**Locating the biaxial strain in the (0001) plane at which Mn2HgIr4Ge (R-3m) reaches a target volume per atom**

Calculations with PET-OMat-S in UPET 0.3.1 determine the biaxial strain in the (0001) plane at which Mn2HgIr4Ge (R-3m) has a volume per atom of 15.545 Å³, to within 0.040 Å³. The available settings are limited to -3, -1.5, 0, +1.5 and +3 %.

First run, at 0 %: 14.990 Å³.

The result so far is too low, and stretching a crystal usually gives it more volume. This points to +3 %, which gives 15.540 Å³. The target was 15.545 Å³. This result is within tolerance, and the search stops here.